### The elastic constant C33 of crystals that contain cadmium: a screening for a target value

Among 9 crystals that contain cadmium, the aim is to find one with an elastic constant C33 of 143.82 GPa, within 3.00 GPa. The elastic constant C33 is calculated with r2SCAN in the unnamed plane-wave code, one candidate at a time.

For each candidate, earlier calculations provide the volume per atom. They are summarised below.

| candidate | volume per atom (Å³) |
|---|---|
| AlCd2Cu5 (I4/mmm) | 13.89 |
| CdSiAs2 (I-42d) | 23.95 |
| Cd4TeSe3 (P3m1) | 30.40 |
| MgCdTe2 (P-3m1) | 27.45 |
| Zn5CdTe5S (P3m1) | 28.08 |
| LaCd2Ge2 (P-3m1) | 25.04 |
| Cd3Br4F2 (I4/mmm) | 30.11 |
| CdSnO3 (R3c) | 12.39 |
| CdHgTeS (P-4m2) | 30.29 |

For crystals that contain cadmium, the elastic constant C33 has mostly decreased as the volume per atom increased in earlier results. The choice of the next candidate follows this pattern. The search starts with Cd3Br4F2, which gives 104.28 GPa. Since the result is too low, a candidate with a smaller volume per atom is chosen. CdSiAs2 has a volume per atom of 23.95 Å³ and gives 88.64 GPa. The rule of thumb fails for CdSiAs2, whose result lies further from the target. Other factors besides the volume per atom must play a role. The search proceeds. Since the result is too low, a candidate with a smaller volume per atom is chosen. AlCd2Cu5 has a volume per atom of 13.89 Å³ and gives 144.16 GPa. This crystal is therefore the one sought, and the search ends.